**Determination of the biaxial strain in the (001) plane at which Si2GeSn3N8 (Pm) attains a target density**

To locate the biaxial strain in the (001) plane giving a density of 5.21 g/cm³ (within 0.01 g/cm³) for Si2GeSn3N8 (Pm), a series of PET-OMAD-S calculations was run in UPET 0.3.1. The grid of settings comprised -2.25, -1.5, -0.75 and 0 % only.

The search began at 0 %, where the value was 5.19 g/cm³. Because stretching a crystal usually lowers its density, and the result up to that point was too low, -1.5 % was chosen next. It gave 5.29 g/cm³. Since the results at -1.5 % and 0 % bracketed the target, -0.75 % was chosen next and gave 5.24 g/cm³. The search ended without a suitable setting. The results for the neighbouring settings -0.75 % and 0 % bracketed the target of 5.21 g/cm³, yet both lay outside the tolerance. Of the two, 0 % came closest, giving 5.19 g/cm³, and a straight line between them reached the target at roughly -0.30 %.